At which biaxial strain in the (001) plane does the volume per atom of Al2NiRh (P4/mmm) come to 12.58 Å³, within 0.01 Å³? This was determined from PET-OMat-S calculations in UPET 0.3.1. Only the settings -3.6, -2.4, -1.2 and 0 % are accessible in the present set of runs.

A first calculation at -1.2 % results in 12.74 Å³. At this stage the result was too high. It is known that stretching a crystal usually gives it more volume, so -3.6 % was chosen next, giving 12.58 Å³. No further settings were tried, as this value falls within the tolerance. The search thus required two runs.